Selecting from crystals that contain nickel by transverse speed of sound

Among 15 crystals that contain nickel, we looked for a transverse speed of sound of 1.4 km/s, within 0.1 km/s. The transverse speed of sound was computed with SevenNet-l3i5 in SevenNet 0.13.0 for one candidate at a time. Earlier calculations give the volume per atom of every candidate. These values are listed below.

```json
[
  {"candidate": "Ni3Sn", "structure": "Cu3Au type", "volume per atom (Å³)": 12.93},
  {"candidate": "In2Ni3Bi2", "structure": "C2/m", "volume per atom (Å³)": 19.75},
  {"candidate": "CdNi2Si", "structure": "P6_3/mmc", "volume per atom (Å³)": 14.00},
  {"candidate": "Fe2Ni", "structure": "Cmcm", "volume per atom (Å³)": 11.58},
  {"candidate": "VNiAs", "structure": "half-Heusler", "volume per atom (Å³)": 14.98},
  {"candidate": "CoNiIrW", "structure": "Pmmm", "volume per atom (Å³)": 12.98},
  {"candidate": "FeCoNiPd", "structure": "P2/m", "volume per atom (Å³)": 12.34},
  {"candidate": "FeCoNiSi6", "structure": "Imm2", "volume per atom (Å³)": 12.84},
  {"candidate": "Al3NiCu", "structure": "P3m1", "volume per atom (Å³)": 14.35},
  {"candidate": "Mn2Ni9Pt", "structure": "Cmmm", "volume per atom (Å³)": 11.42},
  {"candidate": "Cr3NiBi4", "structure": "P-3m1", "volume per atom (Å³)": 22.98},
  {"candidate": "Co2NiRh", "structure": "P3m1", "volume per atom (Å³)": 11.92},
  {"candidate": "NiRuSi2", "structure": "P4/mmm", "volume per atom (Å³)": 12.07},
  {"candidate": "NiPd3Ir2Si3", "structure": "Pm", "volume per atom (Å³)": 13.85},
  {"candidate": "LiMg2In2Ni3", "structure": "P-4m2", "volume per atom (Å³)": 15.31}
]
```

We guided the choice by a trend seen in earlier results for crystals that contain nickel. Those with a larger volume per atom mostly show a lower transverse speed of sound. CdNi2Si was calculated first. It gives 2.5 km/s. The value is too high. The next candidate, In2Ni3Bi2, has a larger volume per atom of 19.75 Å³ and gives 1.6 km/s. The result exceeds the target. Cr3NiBi4, with its larger volume per atom of 22.98 Å³, gives 1.4 km/s. This crystal meets the target of 1.4 km/s, and the search ends.